This search goes through 10 crystals that contain titanium to find a mean nearest-neighbour distance of 2.117 Å within 0.030 Å. The calculations use PET-MAD-S 1.6+D3(BJ) in UPET, one candidate at a time. The candidates and their known mean atomic masses are listed below.

| candidate | structure | mean atomic mass (u) |
|---|---|---|
| TiS3 | P2_1/m | 36.0 |
| TiO2 | P6_222 | 26.6 |
| TiSn4Se2S8 | P3m1 | 62.5 |
| Ba4Zr3TiO12 | Im-3m | 53.1 |
| MgTiO3 | R-3 | 24.0 |
| TiPtS4 | P2/m | 61.9 |
| CaTiSO2 | P4/mmm | 30.4 |
| TiPtSi | Pnma | 90.3 |
| TiSiO4 | P321 | 23.3 |
| Na2TiMoO6 | R3 | 28.6 |

Earlier results for crystals that contain titanium show that those with a higher mean atomic mass mostly have a larger mean nearest-neighbour distance. This guides the choice among the candidates.

The first candidate is TiS3, with a mean nearest-neighbour distance of 2.239 Å.

Since the value is too high, TiO2 is taken next for its lower mean atomic mass of 26.6 u. The result is 1.806 Å.

A straight line through the last two results puts the target at a mean atomic mass of about 33.4 u. Of the remaining candidates, CaTiSO2 comes nearest, with 30.4 u. It gives 2.188 Å.

Too high a result calls for a lower mean atomic mass. The candidate Na2TiMoO6, at 28.6 u, gives 1.925 Å.

The search ended without a match after four runs. Based on the results so far and the search rule, the sought crystal should have a mean atomic mass between 28.6 u and 30.4 u. None of the untried candidates falls in this range. The closest result was that of CaTiSO2, with 2.188 Å.